Which of the 15 films with (10-10) faces has an electron affinity of 1.99 eV, to within 0.10 eV? Calculations with PBE in the unnamed plane-wave code answer this, taking one candidate at a time. The table lists the band gap of each candidate as obtained in earlier calculations.

| candidate | crystal structure | film | band gap (eV) |
|---|---|---|---|
| ZnO(10-10) | wurtzite | 14.2 Å | 0.848 |
| AlGa2In3As3P3(10-10) | P31m | 18.5 Å | 0.689 |
| CdS(10-10) | wurtzite | 10.9 Å | 1.453 |
| GaCuO2(10-10) | P6_3/mmc | 5.2 Å | 0.631 |
| LiMgP(10-10) | P-62m | 5.7 Å | 0.396 |
| SiGe(10-10) | R-3m | 6.9 Å, H-capped | 1.440 |
| AlInCu2O4(10-10) | P-3m1 | 13.5 Å | 0.343 |
| Cs2BrCl(10-10) | R-3m | 8.9 Å | 3.109 |
| Mg2Zn3SnSe3S3(10-10) | P31m | 12.1 Å | 1.538 |
| Ga5InAs3P3(10-10) | P31m | 18.1 Å | 0.928 |
| In6SbAs2P3(10-10) | P31m | 19.5 Å | 0.407 |
| HgTe(10-10) | P3_221 | 5.5 Å | 0.210 |
| SiC(10-10) | P6_3mc | 5.4 Å, H-capped | 3.167 |
| GaP(10-10) | wurtzite | 16.8 Å | 1.408 |
| GeC(10-10) | wurtzite | 11.3 Å, H-capped | 2.583 |

In earlier results for films with (10-10) faces, the electron affinity mostly falls as the band gap rises: a larger band gap goes with a smaller electron affinity. The candidates are chosen accordingly.

1. Run 1: CdS(10-10), 4.50 eV.
2. The value is above the target, which calls for a larger band gap. Cs2BrCl(10-10), at 3.109 eV, gives 1.95 eV.

With this result the crystal matches the target of 1.99 eV within the tolerance, and the search stops.